To find which of 11 sheets that contain selenium came to an electron affinity of 4.4 eV, within 0.1 eV, candidates were calculated singly in CP2K 2026.2 with LDA. Structural relaxation had been done beforehand with r2SCAN+D3(BJ).

Below, each candidate is listed with its band gap, taken from earlier calculations.

\begin{tabular}{lrr}
\hline
candidate & form & band gap (eV) \\
\hline
GaSe & 2 layers & 1.4 \\
ZrSn3Se8 & 2 layers & 0.2 \\
Mo5Te2Se8 & single layer & 1.4 \\
Bi2Sb2Te5Se & 2 layers & 0.4 \\
AgBiP2Se6 & 4 layers & 1.1 \\
ScSiSe3 & 4 layers & 1.2 \\
InSe & 3 layers & 0.7 \\
AlIn3Se4 & single layer & 1.5 \\
ZrSeS & 2 layers & 0.5 \\
MoSeS & 4 layers & 1.0 \\
Sb6Te7Se2 & 2 layers & 0.5 \\
\hline
\end{tabular}

In earlier results for sheets that contain selenium, those with a larger band gap tended to have a smaller electron affinity. Candidates were chosen with this in mind.

1. The first candidate was AlIn3Se4, whose electron affinity came out as 3.9 eV.
2. A candidate with a smaller band gap was needed because the result was too low. AgBiP2Se6, with 1.1 eV, gave 4.4 eV.

The crystal therefore met the requirement, and the search stopped here.